# Looking through crystals of space group Fm-3m for the right minimum direct gap

Which of 11 crystals of space group Fm-3m has a minimum direct gap of 5.1 eV, to within 0.2 eV? We calculate the minimum direct gap for one candidate at a time, using HSE06 in VASP. Note for beginners: the structures were not relaxed with the same method. That step was done beforehand with r2SCAN. The table below lists the mean atomic mass of each candidate, which is already known.

```
candidate,mean atomic mass (u)
Cs2SnBr6,96
K2NaRhF6,32
TiSnCl6,47
Rb2PtI6,125
Cs3InBr6,99
BaSrTi2O6,42
Sr6BiAsN2,84
Na3ScF6,23
BaSrHf2O6,68
Ca2MgWO6,38
Ba2YSbO6,58
```

Among crystals of space group Fm-3m, a higher mean atomic mass has mostly gone with a smaller minimum direct gap in earlier results, and this helps us decide what to try next.

The first candidate is Rb2PtI6. Its minimum direct gap comes out as 1.2 eV.

Too low. Following the rule of thumb, we move to a lower mean atomic mass and try Ba2YSbO6 (58 u), which gives 5.7 eV.

A straight line through the last two results puts the target at a mean atomic mass of about 67 u. Of the crystals left, BaSrHf2O6 comes nearest, with 68 u, and it gives 5.2 eV.

That is close enough to the target of 5.1 eV, so the search ends with this crystal.